A target bulk modulus among crystals that contain indium

The search covers 12 crystals that contain indium and seeks a bulk modulus of 159 GPa, within 5 GPa. Each step is one PET-OMAD-S calculation in UPET. Earlier calculations give the mean nearest-neighbour distance of each candidate:

\begin{tabular}{lrr}
\hline
candidate & structure & mean nearest-neighbour distance (Å) \\
\hline
Ga6InSb7 & R3m & 2.6561 \\
AlGaIn6N8 & Pm & 2.0585 \\
AlGaInSb3 & P1 & 2.6750 \\
Al2InP3 & P3m1 & 2.3906 \\
Ga2In3As3P2 & R3m & 2.4854 \\
InCu3Rh2O6 & C2/m & 1.8856 \\
Sc2AlInN4 & R-3m & 2.1867 \\
Al2InAuP4 & Pmm2 & 2.3843 \\
Al5InSb5As & Cm & 2.6132 \\
HfInCu2 & Heusler & 2.7356 \\
Al2GaInS6 & Cm & 2.3109 \\
AlGaIn2P4 & P3m1 & 2.4102 \\
\hline
\end{tabular}

Earlier results for crystals that contain indium show that those with a larger mean nearest-neighbour distance mostly have a lower bulk modulus. This guides the choice.

First candidate: HfInCu2, with 126 GPa. The result is below the target. A smaller mean nearest-neighbour distance is needed, so Ga2In3As3P2 (2.4854 Å) comes next and gives 61 GPa. Ga2In3As3P2 does not follow the guide, as its result moved away from the target. So more than mean nearest-neighbour distance matters, and the search continues. To raise the result, the next crystal has a smaller mean nearest-neighbour distance: AlGaIn6N8, 2.0585 Å, giving 141 GPa. By a straight line through the last two points, the target lies near a mean nearest-neighbour distance of 1.9624 Å. InCu3Rh2O6, with 1.8856 Å, comes closest and gives 159 GPa. This crystal meets the target 159 GPa, and the search ends.